For SrHfO3 (cubic perovskite), the pressure giving a volume per atom of 14.00 Å³ within 0.04 Å³ is sought through PBEsol calculations in the unnamed plane-wave code. The accessible settings are limited to -2, -1, 0, 0.3, 0.7, 1.5, 3, 5, 7.5 and 10 GPa.

The first run, at 0 GPa, gives 13.84 Å³. At this stage the result is too low. It is known that pressure lowers the volume per atom. The search therefore moves to -2 GPa, which yields 14.01 Å³. The result agrees with the target of 14.00 Å³ within the tolerance, and the search is complete.